A crystal with a chosen band gap among crystals of four elements

Which of 11 crystals of four elements has a band gap of 2.34 eV, within 0.10 eV? Runs with r2SCAN in VASP 6.6.1 test one candidate at a time. The crystal structures were relaxed beforehand with PBEsol, a different method. For every candidate, the mean atomic mass is known in advance. It is listed below.

| candidate | structure | mean atomic mass (u) |
|---|---|---|
| Sr2HfTiO6 | I4/m | 49.76 |
| TaSiSnC | Pmm2 | 84.94 |
| CdFePb2O4 | Pmmm | 80.83 |
| Sr2SeSO6 | Pm | 38.23 |
| Ba2LaNbO6 | Pmm2 | 60.25 |
| Mn2NiPdSb2 | R3m | 86.42 |
| AlIn6As2N5 | R3m | 66.84 |
| HfSi4GeN8 | Pm | 33.97 |
| GeBiSbS4 | I-4m2 | 75.94 |
| Ca2ZnCl2O2 | I4/mmm | 35.49 |
| AlGa3AsP3 | Amm2 | 50.50 |

Among crystals of four elements, a higher mean atomic mass mostly goes with a smaller band gap, according to earlier results. We use this to choose the next candidate.

Run 1 is for AlGa3AsP3. It gives 1.59 eV. Below the target. Next candidate: Sr2SeSO6, with a lower mean atomic mass of 38.23 u. Result: 4.22 eV. A straight line through the last two results puts the target at a mean atomic mass of about 47.00 u. Closest among those left is Sr2HfTiO6 (49.76 u), which gives 3.24 eV. Result: no match found. The target was 2.34 eV. The search rule and the completed runs place the expected mean atomic mass between 49.76 u and 50.50 u. None of the remaining candidates falls in that interval. Closest value: 1.59 eV, for AlGa3AsP3.